### Value of strain along [001] under uniaxial stress giving a required density for WMo3N4 (C2/m)

The density of WMo3N4 (C2/m) is to reach 11.217 g/cm³, within 0.010 g/cm³, by choice of the strain along [001] under uniaxial stress. Runs use PBEsol in VASP. Runs are possible only at the following settings: -2, -1, 0, +1 and +2 %.

First run at -2 %: 11.241 g/cm³. So far the result is too high, and because stretching a crystal usually lowers its density, the search moves to 0 %: 11.127 g/cm³. Between -2 % and 0 % the target is crossed. The run at -1 % gives 11.184 g/cm³. No available setting gives 11.217 g/cm³ within the tolerance. It falls between the results for -2 % and -1 %, and the closer of these is -2 %, with 11.241 g/cm³. Linear interpolation suggests about -1.6 %.